# Adjustment of the pressure of Os (hcp) by uniaxial strain along z

This entry records the search for the uniaxial strain along z at which the pressure of Os (hcp) reaches −12.4 GPa, within 0.7 GPa. Each run is a PBEsol calculation performed in the unnamed plane-wave code. Calculations are available only at the following settings: -3, -2.5, -2, -1.5, -1, -0.5, +0.5, +1, +1.5, +2, +2.5 and +3 %.

The initial setting is −1.5 %, and the corresponding result is 7.2 GPa. So far the result is too high. It is known that stretching a crystal lowers the pressure in it. The search therefore moves to +1 %, which yields −4.3 GPa. Since the value approached the target without reaching it, the next setting, +2 %, lies further in the same direction. The result is −8.3 GPa. From the last two runs, a linear estimate puts the target at about +3.02 %. Of the settings available, +3 % lies closest, and there the result is −12.0 GPa. This is close enough to the target of −12.4 GPa to satisfy the tolerance. The search therefore ends, having required four runs.